## A crystal with a target band gap among crystals of space group Immm

Here the goal is a band gap of 1.8 eV, to within 0.1 eV, among 14 crystals of space group Immm. I did the calculations one by one with r2SCAN in the unnamed code. Earlier calculations give the mean nearest-neighbour distance of each candidate, listed in the table below.

\begin{tabular}{lr}
\hline
candidate & mean nearest-neighbour distance (Å) \\
\hline
Li9Bi2Sb & 2.86 \\
Sr2MnO3 & 2.14 \\
GeSnO4 & 1.92 \\
NbMo3 & 2.74 \\
ZrHf2Si4SnO16 & 1.84 \\
Mg3Te2Se & 2.84 \\
Ti3WO8 & 1.96 \\
TiSi3O8 & 1.78 \\
Mg2NbO3 & 2.07 \\
Si3SnO8 & 1.80 \\
Li2PtO2 & 1.96 \\
Zr3SnO8 & 2.08 \\
Ni2Mo & 2.52 \\
Al2InFe3Co6 & 2.44 \\
\hline
\end{tabular}

In earlier results for crystals of space group Immm, the ones with a larger mean nearest-neighbour distance mostly had a smaller band gap, which is what I used here.

For Mg2NbO3, my first candidate, the band gap is 0.0 eV. To bring the value up, TiSi3O8 is chosen for its smaller mean nearest-neighbour distance (1.78 Å). Result: 2.3 eV. A straight line through the last two results puts the target at a mean nearest-neighbour distance of about 1.84 Å. Of the candidates left, ZrHf2Si4SnO16 comes nearest with 1.84 Å, and it gives 2.8 eV. That result for ZrHf2Si4SnO16 goes against the trend, so the mean nearest-neighbour distance alone doesn't decide it. I continued from this point. Since the value is too high, the next choice is Ti3WO8, whose mean nearest-neighbour distance is larger at 1.96 Å. The result is 0.0 eV. Linearly, the last two results point to a mean nearest-neighbour distance of about 1.88 Å. The nearest remaining crystal is GeSnO4 with 1.92 Å. It comes out at 1.9 eV. So this is the crystal I was looking for.